A crystal with a chosen band gap among crystals that contain fluorine

Among 11 crystals that contain fluorine, we look for a crystal whose band gap equals 3.19 eV within 0.20 eV. Each candidate is calculated in turn with PBE+D3(BJ) in GPAW. We use crystal structures that were previously relaxed with PBEsol. Each candidate's mean atomic mass, known in advance, appears in the table below.

```
candidate   structure  mean atomic mass (u)
Ca2NF           P-3m1                  28.3
MgZnAsF          P3m1                  45.9
NaPF6           Fm-3m                  21.0
AlF3             R-3c                  21.0
LiAgSb2F12       R-3m                  36.6
K2BiSbF12        Cmmm                  39.8
NaF         rock salt                  21.0
BaCa2F6         P-3m1                  36.8
LiBe2BO3F2        R32                  13.5
CaLiAlF6        P-31c                  20.9
Na3LiF4         Pm-3m                  19.0
```

In earlier results for crystals that contain fluorine, the band gap is mostly smaller where the mean atomic mass is higher. This guides which candidate we examine next.

1. For BaCa2F6, the first candidate, we obtain a band gap of 6.77 eV.
2. To bring the value down, we select MgZnAsF, whose mean atomic mass of 45.9 u is higher, and obtain 0.53 eV.
3. The straight line through the last two results meets the target at a mean atomic mass of about 42.0 u, so K2BiSbF12, with 39.8 u, comes next. It gives 3.32 eV.

This crystal therefore matches the target of 3.19 eV, and the search stops after three runs.